For Ba2NbSnO6 (P4/mmm), we look for the biaxial strain in the (001) plane at which the volume per atom comes to 13.81 Å³, within 0.02 Å³. Each run is a calculation with PBEsol in GPAW. Calculations are available only at the following settings: -2.25, -1.5, -0.75 and 0 %.

The search begins at 0 %, where the result is 14.14 Å³. The value so far is too high. Since stretching a crystal usually gives it more volume, the next setting should lie on the side this indicates, so we try -1.5 %. It gives 13.82 Å³. The result lies within the tolerance, so no further runs are needed.